Target: a minimum direct gap of 3.3 eV, within 0.1 eV, among 12 crystals that contain niobium. Candidates are computed in turn with WC in FLEUR MaX-R8.1. All crystal structures had been relaxed with another method, PBE, before these runs.

The mean atomic mass of each candidate is already known:

\begin{tabular}{lrr}
\hline
candidate & structure & mean atomic mass (u) \\
\hline
YNbO4 & P-4m2 & 41.0 \\
Na2TaNbO6 & Fm-3m & 41.6 \\
KNbO3 & cubic perovskite & 36.0 \\
TaNb3N4 & Pmm2 & 64.5 \\
KNbO3 & R3m & 36.0 \\
LuNbO4 & P-4m2 & 55.3 \\
NaNbO3 & R3m & 32.8 \\
NbAlFe2 & Heusler & 57.9 \\
BaCaYNbO6 & F-43m & 45.5 \\
NbGaPb2O6 & P4/mmm & 67.3 \\
NbBiO4 & Cmmm & 61.0 \\
Ba2YNbO6 & Fm-3m & 55.2 \\
\hline
\end{tabular}

Earlier results for crystals that contain niobium show that a higher mean atomic mass mostly goes with a smaller minimum direct gap, which guides the choice. The first candidate, NbBiO4, gives 1.5 eV. Since the result falls short of the target, the next candidate is chosen with a lower mean atomic mass. This is YNbO4, with a mean atomic mass of 41.0 u, and its calculation yields 2.1 eV. To go up, the next choice is NaNbO3, whose mean atomic mass of 32.8 u is lower. It gives 3.4 eV. With this result the search has found its crystal, after three runs.